# A target minimum direct gap among crystals of space group Pm

Goal: find, among 10 crystals of space group Pm, a crystal whose minimum direct gap is 0.903 eV within 0.100 eV. Calculations use r2SCAN in VASP, one candidate at a time. Structures were relaxed beforehand with PBE.

The mean atomic mass of each candidate is already known and is listed below.

```
candidate,mean atomic mass (u)
Y3Sc4InN8,42
Si5SnC6,28
HfSi5N8,31
Zn2Al2GaInO8,36
ScAl2InN4,34
SiGe,50
Mg3Zn5O8,33
LuYAl2O6,41
Cd3HgTe4,131
Al2InBN4,29
```

For crystals of space group Pm, past results show a higher mean atomic mass usually together with a smaller minimum direct gap. Candidates are picked accordingly.

A first calculation on Zn2Al2GaInO8 returns 2.328 eV.

The result lies above the target, so the search moves to a higher mean atomic mass. SiGe, at 50 u, gives 0.638 eV.

The linear estimate from the last two results is a mean atomic mass of about 48 u. Of the crystals left, Y3Sc4InN8, at 42 u, is nearest, and it gives 0.889 eV.

Found it. This crystal meets the tolerance after three runs.